Matching a target density within crystals of space group Pm

We search 12 crystals of space group Pm for one with a density of 5.64 g/cm³, within 0.30 g/cm³, and calculate the density with PBEsol in the unnamed plane-wave code for one candidate at a time. Below, we list the mean atomic mass of each candidate, available before the search.

| candidate | mean atomic mass (u) |
|---|---|
| ZrHf3Si2C2 | 88.36 |
| Si3C | 24.07 |
| Cd2Hg2TeSe3 | 123.81 |
| PdPt3SiGe3 | 117.20 |
| CoNiPt2Si4 | 77.52 |
| AlGa2InBi2As2 | 106.13 |
| HfTiSiGe | 81.77 |
| VPdSiGe | 64.52 |
| NiAg2Sn | 98.29 |
| Ta3NbO10 | 56.84 |
| NiPt2IrSi4 | 94.18 |
| Al3Ga4InSb4As4 | 78.84 |

For crystals of space group Pm, earlier results show that the density mostly rises with the mean atomic mass, with a higher mean atomic mass giving a higher density. This steers the search.

The first candidate is Al3Ga4InSb4As4, and its density comes out at 4.97 g/cm³. To bring the value up, we take ZrHf3Si2C2, a crystal with a higher mean atomic mass of 88.36 u. The result is 10.49 g/cm³. By linear estimate from the last two results, the target lies near a mean atomic mass of 80.00 u. The closest remaining candidate, HfTiSiGe at 81.77 u, gives 8.37 g/cm³. The search ends without a match. The results so far and the rule that guides the search place the wanted crystal at a mean atomic mass between 78.84 u and 81.77 u, but none of the untried candidates falls in that range. The closest result is that of Al3Ga4InSb4As4, at 4.97 g/cm³.